Picking from crystals that contain beryllium by transverse speed of sound

Here the task is to find, among 14 crystals that contain beryllium, a crystal whose transverse speed of sound is 3.63 km/s, with a tolerance of 0.09 km/s. Each candidate is calculated separately with PBEsol, running VASP 6.6.1. The table below lists the volume per atom of every candidate, taken from earlier calculations.

```
candidate          volume per atom (Å³)
Ti4Be3Ru (Im-3m)                  13.01
Ti2BeRu (P4/mmm)                  13.47
Be2SiSnSbAs3 (P1)                 21.67
BeCd2Te3 (P3m1)                   30.07
ZnBeS2 (P-4m2)                    16.60
BeHgS2 (R3m)                      19.27
BeHgS2 (P3m1)                     19.20
ZrBeSi (P6_3/mmc)                 14.25
Zn2BeSe2S (Imm2)                  19.45
MgBeCd2Te4 (P3m1)                 30.94
Zn2BeSeS2 (Imm2)                  18.37
Be2SiSnSb3As (P1)                 24.45
ZnBeCdTe3 (P3m1)                  27.94
BeCd3Te4 (P-43m)                  30.78
```

I rely on a pattern seen earlier for crystals that contain beryllium: those with a larger volume per atom mostly show a lower transverse speed of sound.

Starting with BeCd2Te3, I get 1.74 km/s. The result is too low. The next candidate should have a smaller volume per atom, so I take Zn2BeSeS2, with 18.37 Å³, and obtain 3.07 km/s. From a linear estimate based on the last two results, the target should lie near a volume per atom of 13.44 Å³. The closest remaining candidate is Ti2BeRu (13.47 Å³). It gives 3.71 km/s. That is within the tolerance, so this is the crystal I was looking for.